Here we search for the thickness of a film with (11-20) faces that brings the ionisation energy of AlGa2SbAs2 (P3m1) to 5.275 eV, to within 0.020 eV. Each trial is a calculation with HSE06 in VASP 6.6.1. It is important to know that the atomic positions and cell shapes came from an earlier relaxation with PBE. Only 4.2, 6.3, 8.4 and 10.4 Å are available as settings for the runs, and any answer must be chosen from among them.

Our first calculation, at 6.3 Å, yields 5.413 eV. This is too high, but from a single run we cannot yet tell which way to go, so we make a second run at 8.4 Å. It gives 5.337 eV.

That step helped, though not enough. Going further, to 10.4 Å, we get 5.287 eV. That result is close enough to the target, 5.275 eV, and the search ends after three runs.